Among 11 crystals of three elements, we look for a mean nearest-neighbour distance of 2.727 Å, allowing a tolerance of 0.020 Å. The mean nearest-neighbour distance is computed with PET-OMat-S+D3(BJ) in UPET 0.3.1, one candidate at a time.

Each candidate's mean atomic mass is available beforehand and is shown below.

| candidate | mean atomic mass (u) |
|---|---|
| Sc2Si2O7 (C2/m) | 23 |
| Ga3InS4 (P3m1) | 57 |
| GaIn3S4 (Pm) | 68 |
| ZrNCl (R-3m) | 47 |
| YNiBi (half-Heusler) | 119 |
| CaMgCl4 (P2/m) | 34 |
| GaIn7S8 (Cm) | 71 |
| Y2Zr2O7 (Fd-3m) | 43 |
| GaInS2 (R3m) | 62 |
| Sn2Se3S (P3m1) | 84 |
| ZnCd3Te4 (P-43m) | 114 |

Among crystals of three elements, a higher mean atomic mass has mostly gone together with a larger mean nearest-neighbour distance in earlier results, and the choice of candidates is guided by this.

The search begins with Sc2Si2O7. Its mean nearest-neighbour distance is 1.717 Å. With the result below the target, we continue with YNiBi, whose mean atomic mass is higher at 119 u. It gives 2.772 Å. A linear estimate from the last two results places the target near a mean atomic mass of 115 u. The closest remaining candidate is ZnCd3Te4 (114 u), which yields 2.719 Å. This value agrees with the target of 2.727 Å within the tolerance, so this crystal is the one looked for.